Matching a desired formation energy within crystals that contain zirconium

The aim is to find, among 13 crystals that contain zirconium, a crystal whose formation energy is -1.08 eV/atom within 0.10 eV/atom. Each candidate is calculated in turn with PBE in GPAW 26.7.0. The mean nearest-neighbour distance of each candidate is known from earlier calculations. The values are listed below.

```
candidate	structure	mean nearest-neighbour distance (Å)
SrZrAl2O6	R32	1.9780
ZrPtSi	half-Heusler	2.6528
SrZrO3	R3m	2.1815
ZrHfSi2O8	P2	1.8338
ZrCoRuSi2	I-4m2	2.4484
Ba2ZrNbO6	P4/mmm	2.2426
Sc3ZrGaIn	P3m1	2.9026
BaCaZr2O6	Amm2	2.1610
ZrPd2PtGe2	P2/m	2.6437
CaZrAl2O6	P4/mmm	1.9883
Zr2InN3	Immm	2.3056
ZrCoP	P-62m	2.4699
ZrZnO3	C2/m	2.0037
```

Among crystals that contain zirconium, a larger mean nearest-neighbour distance mostly goes with a higher formation energy. This is known from earlier results. We use it to choose the next candidate.

The search starts with SrZrO3, which gives -3.26 eV/atom.

The value lies below the target. The next choice is ZrPtSi, with a larger mean nearest-neighbour distance of 2.6528 Å. It gives -1.02 eV/atom.

The crystal therefore meets the target. No further candidates were examined.